I searched for the share of Zn replaced by Be at which the heat capacity at 300 K of ZnTe (zinc blende) is 20.7 J/(K·mol of atoms), give or take 0.2 J/(K·mol of atoms), using PET-OMAD-S in UPET. The setup allows runs at 0, 25, 50, 75 and 100 %, but not at any other setting.

The run at 0 % came first, with 24.2 J/(K·mol of atoms). After the first result came back too high at an end of the range, the search could only go one way. 25 % was next in line and returned 23.3 J/(K·mol of atoms). The last two runs, joined by a straight line, point to roughly 97 %. I used 100 %, the closest available, and it gave 20.6 J/(K·mol of atoms). Since that falls inside the tolerance, no further runs were needed. In total it took three runs.